We determine the strain along [010] under uniaxial stress at which the mean nearest-neighbour distance of AlGa3P2N2 (Cm) reaches 2.0756 Å to within 0.0004 Å, using PET-OMat-S calculations performed with UPET 0.3.1. Runs could be performed exclusively at -2.4, -1.6, -0.8 and 0 %, and no intermediate settings were considered.

An initial calculation at 0 % yields 2.0806 Å. The current value is too high. As stretching a crystal usually moves its atoms apart, the appropriate next setting is −0.8 %, for which the calculation returned 2.0783 Å. A linear estimate based on the last two runs places the target near −1.74 %. The closest available setting is −1.6 %, which yields 2.0754 Å. With this result inside the tolerance, the search is complete after three runs in total.